# Which value of the thickness of a film with (110) faces gives MgS (rock salt) the wanted mean nearest-neighbour distance

The aim was a mean nearest-neighbour distance of 2.5175 Å for MgS (rock salt), within 0.0030 Å, by varying the thickness of a film with (110) faces. Calculations used PBEsol in VASP. Only 3.7, 9.2, 14.6 and 20.1 Å are available as settings for the runs.

We started at 20.1 Å. This gives 2.5372 Å.

The first run, at one end of the range of settings, gave a value above the target. All remaining settings lay on one side of it. We therefore ran 9.2 Å next, which gave 2.5082 Å.

The results at 9.2 Å and 20.1 Å bracket the target. A run at 14.6 Å, between them, gives 2.5154 Å.

The result is close enough to 2.5175 Å, so no further runs were needed.